We're looking among 8 crystals of two elements for one with a minimum direct gap of 0.7 eV, give or take 0.1 eV. Each candidate is calculated with r2SCAN in the unnamed plane-wave code, one after the other.

We can start from what earlier calculations tell us, namely the mean nearest-neighbour distance of each candidate:

```
candidate          mean nearest-neighbour distance (Å)
MoSi2 (P6_222)                                  2.5549
TiO2 (Pbcn)                                     1.8691
MoO3 (P2_1/c)                                   1.7641
GaN (zinc blende)                               1.9476
CoSb3 (Im-3)                                    2.5279
SiF3 (Fm-3m)                                    1.7584
BaO2 (Pnma)                                     1.8134
SiGe (P6_3mc)                                   2.3971
```

We can lean on what is known for crystals of two elements. There, those with a larger mean nearest-neighbour distance have mostly shown a smaller minimum direct gap, and this guides the choice. The first candidate is SiF3, which gives 5.0 eV. We're over the target, so the next candidate should have a larger mean nearest-neighbour distance. MoSi2 has 2.5549 Å, and it comes out at 0.7 eV. That is within the tolerance, so this crystal is the one we were looking for, found after two runs.